Screening crystals of space group P4/nmm for a chosen Fermi velocity

Which of 10 crystals of space group P4/nmm has a Fermi velocity of 4.33 ×10⁵ m/s, within 0.20 ×10⁵ m/s? The search answers this by calculating one candidate at a time with LDA in GPAW 26.7.0.

The table shows the volume per atom for each candidate. These values were obtained in earlier calculations.

```
candidate	volume per atom (Å³)
CuW	13.49
MgAu	17.48
TaMo	15.97
CuSn	17.83
NiS	15.00
ZrS	16.83
TaAg	16.78
CuMo	13.29
TiAu	16.11
InBi	28.36
```

For crystals of space group P4/nmm, earlier results link volume per atom and Fermi velocity. A higher value of one mostly comes with a higher value of the other. The choice of candidates follows this. The first run is for CuSn. It gives 9.36 ×10⁵ m/s. The target is lower than this. A smaller volume per atom is needed. CuMo, with 13.29 Å³, yields 4.22 ×10⁵ m/s. The result matches the target of 4.33 ×10⁵ m/s within the tolerance. The search ends with this crystal.